Using r2SCAN in GPAW, we calculate the effective hole mass of 13 crystals that contain tin, one at a time, until we find one at 0.872 mₑ within 0.070 mₑ.

Earlier calculations give us a starting point: the band gap of each candidate, shown in the table below.

```
candidate   structure  band gap (eV)
ZnBeGeSnP4        I-4            1.2
HfTi2SnO8        Imm2            2.4
Zn2SiSnN4          Pc            2.0
SiSn            P-6m2            0.4
HfTiSn2O6        Amm2            2.2
HfSnSO2        P4/mmm            0.9
GeSnC2             Cm            2.2
HfTiSn2O8        Imm2            2.5
Hf2SiSnO8        Pmmm            2.7
Si3Ge2Sn         Imm2            0.3
GeSn6C5          P31m            0.4
Zn2GeSnN4          Pc            1.3
Sr3HfSn2O9       Cmmm            3.4
```

When choosing among crystals that contain tin, it helps that a larger band gap has mostly gone with a larger effective hole mass in earlier results for such crystals. We let this guide the search.

The first candidate is ZnBeGeSnP4, and its effective hole mass comes out at 0.230 mₑ. The value lies below the target, so we turn to Zn2SiSnN4, whose band gap of 2.0 eV is larger. It comes out at 0.916 mₑ. This crystal matches the target of 0.872 mₑ, so the search ends after two runs.